## A survey of crystals that contain aluminium for a prescribed shear modulus

The search covers 10 crystals that contain aluminium, of which one with a shear modulus of 48.5 GPa, to within 5.0 GPa, is required. Each candidate is calculated individually with PET-MAD-S 1.6 in UPET. Previous calculations supply the following values of the formation energy for the candidates.

| candidate | structure | formation energy (eV/atom) |
|---|---|---|
| AlGa5As6 | P31m | -0.4587 |
| TiAl3N4 | P-43m | -1.5239 |
| AlInS3 | R32 | -0.9722 |
| AlGaIn4Sb6 | Cm | -0.2289 |
| Al2GaSb2As5 | Cm | -0.1566 |
| AlWN2 | P6_3/mmc | -0.7885 |
| AlGaSe3 | C2/m | -0.7824 |
| AlGa2As3 | I-4m2 | -0.4993 |
| Ti4Al5Ag | P4/mmm | -0.3795 |
| Al2GaBN4 | I-42m | -1.1644 |

For crystals that contain aluminium, earlier results suggest that a higher formation energy usually accompanies a lower shear modulus, and the candidates are chosen with this in mind.

1. AlWN2 is calculated first and gives 188.9 GPa.
2. Since the value exceeds the target, the next candidate should have a higher formation energy. The choice falls on Al2GaSb2As5 (-0.1566 eV/atom), which gives 20.7 GPa.
3. A linear estimate from the last two results suggests a formation energy of roughly -0.2610 eV/atom. Among the candidates left, AlGaIn4Sb6 (-0.2289 eV/atom) is nearest, and its calculation yields 23.2 GPa.
4. Since the value falls short of the target, the next candidate should have a lower formation energy. The choice falls on Ti4Al5Ag (-0.3795 eV/atom), which gives 57.5 GPa.

On the basis of the results obtained so far and the criterion that guided the search, the desired crystal would be expected to have a formation energy between -0.3795 eV/atom and -0.2289 eV/atom. None of the remaining candidates falls within this interval, and the search therefore ends without a match. The closest result was that of Ti4Al5Ag, at 57.5 GPa.